**Searching crystals of space group P4/mmm for a target formation energy**

Among 12 crystals of space group P4/mmm, we look for a formation energy of −2.61 eV/atom, with a tolerance of 0.10 eV/atom. The formation energy is calculated with PBE in VASP, one crystal after another.

Earlier calculations give the mean nearest-neighbour distance for every candidate, as listed here.

```
candidate    mean nearest-neighbour distance (Å)
MgVSO2                                    2.1363
Fe6PtGe                                   2.5567
Al2Mo                                     2.6683
WSnO4                                     2.1582
BaCaMn2O6                                 2.0854
LuGa5Co                                   2.6056
CdHg3Te2S2                                2.8661
Ti2Co5NiW2                                2.5418
NiCu                                      2.5052
CsPbBrCl2                                 3.1291
LuScAl2O6                                 1.9819
Hg2Sn2Te3Se                               3.0547
```

Earlier results for crystals of space group P4/mmm show that those with a larger mean nearest-neighbour distance mostly have a higher formation energy. This guides the choice of candidates.

The first candidate is Ti2Co5NiW2, and its formation energy comes out as −0.07 eV/atom. Since the value is too high, we move to LuScAl2O6, which has a smaller mean nearest-neighbour distance (1.9819 Å). The result is −3.00 eV/atom. A straight line through the last two points reaches the target at a mean nearest-neighbour distance near 2.0564 Å. The best match left is BaCaMn2O6, with a mean nearest-neighbour distance of 2.0854 Å, which gives −2.17 eV/atom. The search ends here without a match. Going by the results so far and the rule that guided the search, the crystal we want should have a mean nearest-neighbour distance between 1.9819 Å and 2.0854 Å, but none of the candidates we have not yet tried falls in that range. The closest result was that of LuScAl2O6, at −3.00 eV/atom.